## Finding the biaxial strain in the (11-20) plane that gives CoPdSO (R3m) the wanted strain normal to the plane

The question here is at which biaxial strain in the (11-20) plane the strain normal to the plane of CoPdSO (R3m) reaches 1.0 %, within 0.2 %. Calculations with PET-MAD-S 1.6 in UPET are used to answer it. Only the settings -2, -1, +1 and +2 % can be used for the calculations.

Starting at −2 %, the calculation gives 1.9 %.

So far the result is too high. It is known that a crystal that is stretched in a plane usually gets thinner across it, and this points to +1 % as the next setting. That run gives −0.8 %.

The straight line through the last two points crosses the target at about −1.0 %. Running at −1 %, the closest available setting, gives 0.9 %.

This is within the tolerance, so the search ends here after three runs.